**Finding a crystal with a given longitudinal speed of sound among crystals of space group Pm-3m**

We search 12 crystals of space group Pm-3m for one with a longitudinal speed of sound of 10.417 km/s. A deviation of up to 0.200 km/s is accepted. Each candidate is calculated in turn with PBEsol in the unnamed code. Earlier calculations give the mean nearest-neighbour distance of each candidate. The table lists them.

```
candidate  mean nearest-neighbour distance (Å)
Ti3NbC4                                   2.17
Hf3TaC4                                   2.28
Ti3TaC4                                   2.17
Zr3TaC4                                   2.30
Sc3AlO                                    2.35
Sc3ZnO                                    2.33
Y3GaO                                     2.51
MgSc3O                                    2.40
Ti4C3N                                    2.13
Zr4CN3                                    2.29
Cs3RbH4                                   3.10
Zr3HfCN3                                  2.28
```

Earlier results for crystals of space group Pm-3m show a pattern. Those with a larger mean nearest-neighbour distance mostly have a lower longitudinal speed of sound. This guides our choice among them.

First, Cs3RbH4 is calculated. Its longitudinal speed of sound is 2.473 km/s.

Since the result is too low, the next candidate has a smaller mean nearest-neighbour distance. It is Ti4C3N, whose mean nearest-neighbour distance is 2.13 Å. The calculation gives 10.379 km/s.

The value meets the target of 10.417 km/s. The search ends with this crystal.